### Search over number of layers for a set minimum direct gap of BN (R3m)

The minimum direct gap of BN (R3m) should come to 4.06 eV (tolerance 0.02 eV). The number of layers is varied, and each setting is calculated with LDA (VWN) in FLEUR. All calculations start from structures relaxed with rev-vdW-DF2. The available settings are 1, 2, 3 and 4 layers, and no others can be run.

First run at 1 layer: 4.54 eV. Too high on the first run, which already used an extreme setting. The remaining choices all lie on one side. Trying 2 layers: 4.36 eV.

Not yet at the target, though the trend is right. At 4 layers the result is 4.07 eV. Close enough to 4.06 eV. Stopped after three runs.

Below are the runs, in the order they were done.

| layers | minimum direct gap (eV) |
|---|---|
| 1 | 4.54 |
| 2 | 4.36 |
| 4 | 4.07 |